**Setting the formation energy of Bi4Se3S3 (single layer) by varying the share of Bi replaced by Sb**

Which share of Bi replaced by Sb gives Bi4Se3S3 (single layer) a formation energy of −0.337 eV/atom, allowing 0.005 eV/atom? The answer comes from calculations with rVV10, run in the unnamed code. Runs can only be done at 0, 37.5, 62.5, 87.5 and 100 %. Nothing in between is available.

The search begins at 100 %, with a result of −0.245 eV/atom. With the first run at an extreme setting giving too high a value, there was only one way to go, and 87.5 % was run next, giving −0.259 eV/atom.

Joining the last two results by a straight line gives about 18 % for the target. At 0 %, the nearest setting, the result is −0.339 eV/atom. This lies within the tolerance, and the search ends.